**Determination of the biaxial strain in the (001) plane yielding a specified density for Al3Ni9C (P4/mmm)**

Calculations with PET-OMat-S in UPET were used to find the biaxial strain in the (001) plane at which Al3Ni9C (P4/mmm) attains a density of 7.132 g/cm³, within 0.010 g/cm³. Results can be obtained at -2.4, -1.2, 0, +1.2 and +2.4 %, and at no other settings.

The search was begun at 0 %, where 7.187 g/cm³ was obtained. The result up to this point was too high. This, together with the fact that stretching a crystal usually lowers its density, led to +1.2 % being calculated next, and 7.125 g/cm³ was obtained. The target of 7.132 g/cm³ was thus met within the tolerance, and no further runs were made. Between the runs, exactly 7.132 g/cm³ is reached by interpolation at about +1.06 %.